Setting the band gap of CsPbBr3 (cubic perovskite) by adjusting the shear strain between [110] and [001]

Question: at which shear strain between [110] and [001] does the band gap of CsPbBr3 (cubic perovskite) reach 1.751 eV, within 0.004 eV? Calculations with PBE+D3 in CP2K 2026.2 answer it. Calculations can be done at 0, +1.8, +3.6 and +5.4 % and at no other settings.

At 0 %, the first run gives 1.779 eV. Because the first run already sits at the end of the available range and its result is too high, the search continues on the one remaining side with +1.8 %, which yields 1.751 eV. This meets the target of 1.751 eV within tolerance, and no further runs are needed.